At which pressure does the Fermi velocity of Au (fcc) reach 13.68 ×10⁵ m/s, within 0.01 ×10⁵ m/s? We answer this with LDA calculations in ABINIT 10.8.3. The choice of settings is limited to 0, 3, 6 and 12 GPa.

At 3 GPa, the first calculation yields 13.49 ×10⁵ m/s.

Too low, but a single point does not tell the direction. The second run, at 6 GPa, gives 13.55 ×10⁵ m/s.

A straight line through the last two runs reaches the target at about 12.5 GPa. The nearest available setting is 12 GPa, which gives 13.68 ×10⁵ m/s.

The value is close enough to the target, so the search ends after three runs.